# Volume per atom of SnS2 (CdI2 type) as a function of share of Sn replaced by Nb

The target is a volume per atom of 20.01 Å³ for SnS2 (CdI2 type), within 0.20 Å³. The setting to vary is the share of Sn replaced by Nb. Each run uses rVV10 in the unnamed code. The choice of setting is limited to 0, 25, 50, 75 and 100 %.

Start at 0 %. The result is 23.58 Å³. The first value was too high, and it came from an end setting. Only one direction is open. The next run uses 25 % and gives 23.20 Å³. This moved toward the target, but not far enough. The next run is at 50 %. It gives 22.55 Å³. The last step went the right way, but not far enough. The next run is at 100 %, further on. It gives 19.93 Å³. The result is close enough to 20.01 Å³. The search ends after four runs. Interpolation between the runs puts exactly 20.01 Å³ at about 98.5 %.